To find at which biaxial strain in the (0001) plane the minimum direct gap of GaSe (P-6m2) comes to 2.42 eV, within 0.03 eV, we ran calculations with PBE0 in PySCF. The calculations were performed on crystal structures previously relaxed with PBE+D3(BJ). The available settings are limited to -2.25, -1.5, -0.75 and 0 %, and no runs are possible between or beyond them.

The first run, at −1.5 %, gives 2.61 eV. The value is above the target. With only one run it is not yet clear which direction lowers it, so the next run is at −0.75 %, which gives 2.41 eV. That result is close enough to 2.42 eV, and the search stops.